Our goal is to find, among 11 crystals of space group I-4m2 that contain oxygen, a crystal with a volume per atom of 12.213 Å³, to within 0.100 Å³. The volume per atom is calculated with PBE in CP2K, one candidate at a time. To guide the choice we have the mean atomic mass for all candidates, as listed here.

| candidate | mean atomic mass (u) |
|---|---|
| Li2ScInO4 | 29.71 |
| ZrGeO4 | 37.98 |
| ScNbO4 | 33.64 |
| ZrNbGe2O8 | 38.12 |
| LaTaGe2O8 | 49.43 |
| YNbO4 | 40.97 |
| YNbSiGeO8 | 34.21 |
| LuNbSi2O8 | 37.67 |
| Li2YInO4 | 35.20 |
| ZrTiGe2O8 | 34.36 |
| LaLuV2O8 | 45.31 |

Earlier results for crystals of space group I-4m2 that contain oxygen show that those with a higher mean atomic mass mostly have a larger volume per atom, and we use this to guide the choice.

We start with LaLuV2O8, and its volume per atom comes out as 14.347 Å³. The result exceeds the target. The next choice, Li2YInO4, has a lower mean atomic mass of 35.20 u and gives 12.217 Å³. So Li2YInO4 is our crystal, with 12.217 Å³, close enough to 12.213 Å³. We needed two runs.